The question addressed is which of 9 crystals that contain selenium has a volume per atom of 24.51 Å³, within 0.40 Å³. The volume per atom is calculated one candidate at a time with PBE in the unnamed plane-wave code. The mean atomic mass of each candidate is already known and is listed below.

\begin{tabular}{lrr}
\hline
candidate & structure & mean atomic mass (u) \\
\hline
Mg3CdSeS3 & Amm2 & 45.1 \\
HfSe2O6 & P2\_1/c & 48.0 \\
K2ZnSiSe4 & I-4 & 60.9 \\
LiSbSe2 & P2\_1/m & 71.7 \\
ZnHg2SeS2 & P3m1 & 101.6 \\
CdHg5Se6 & Pm & 132.4 \\
VMnB2Se6 & R-3 & 60.1 \\
Cd8TeSe4S3 & R3m & 89.9 \\
ZnAlGaSe4 & I-4 & 68.3 \\
\hline
\end{tabular}

In choosing candidates, use is made of earlier results for crystals that contain selenium, in which a larger volume per atom was mostly found where the mean atomic mass was higher. A first calculation was made for Cd8TeSe4S3, giving 29.06 Å³. That is too high, so the next candidate should have a lower mean atomic mass: K2ZnSiSe4, with a mean atomic mass of 60.9 u. It gives 29.16 Å³. With K2ZnSiSe4, the result moved in the wrong direction, contrary to the rule of thumb. The mean atomic mass alone is evidently not decisive, and the search was carried on. Since the result was too high, Mg3CdSeS3 was chosen next for its lower mean atomic mass of 45.1 u. A value of 24.70 Å³ was obtained. Since this crystal meets the target, it is taken as the result of the search, which required three runs.